This search covers 14 crystals that contain barium and targets a formation energy of −1.053 eV/atom within 0.100 eV/atom. The formation energy is calculated for each candidate in turn, with r2SCAN in the unnamed plane-wave code.

Earlier calculations give the volume per atom of each candidate, listed below.

| candidate | structure | volume per atom (Å³) |
|---|---|---|
| BaNaTi2O6 | P4/mmm | 12.172 |
| Ba2Fe2Se2Cl2O | I4/mmm | 22.348 |
| BaCuIrAs2 | I-4m2 | 21.512 |
| Ba3Ga2O6 | I4/mmm | 15.445 |
| BaNb3O6 | R3m | 12.419 |
| Ba2SbPO6 | Fm-3m | 13.194 |
| BaWSe4 | I4_1/a | 32.737 |
| BaSrZrTiO6 | I-4 | 13.368 |
| BaHfSn2O7 | Imma | 13.355 |
| BaGa3Cu | I4mm | 21.291 |
| Ba2LaSbO6 | C2/m | 16.161 |
| Ba6GaBiO2 | P4/mmm | 32.359 |
| Ba2Fe2H2Se2O | I4/mmm | 18.954 |
| Ba2ZrTiO6 | Pmm2 | 13.991 |

For crystals that contain barium, earlier results suggest that the formation energy is mostly higher where the volume per atom is larger, and the search follows this trend.

Starting with Ba6GaBiO2, we obtain a formation energy of −1.533 eV/atom. Since the value falls short, we try BaWSe4, whose volume per atom is larger at 32.737 Å³. It gives −0.991 eV/atom. That matches the target of −1.053 eV/atom, so this is the crystal sought.